## Adjusting the share of Sn replaced by Ge to reach a set lattice parameter c in Si3Sn (Fmm2)

Using r2SCAN in the unnamed plane-wave code, we determined the share of Sn replaced by Ge required for the lattice parameter c of Si3Sn (Fmm2) to equal 9.54 Å within 0.03 Å. Runs are available at 0, 33.3, 66.7 and 100 % and at no other settings.

The first run was performed at 66.7 % and gave 9.73 Å.

The result lies above the target. To establish the trend, a second point was calculated at 33.3 %, giving 9.94 Å.

A straight line through the last two points reaches the target at about 97 %. The nearest available setting is 100 %, which gave 9.55 Å.

The result is within the tolerance, and no further runs were needed. In total the search took three runs.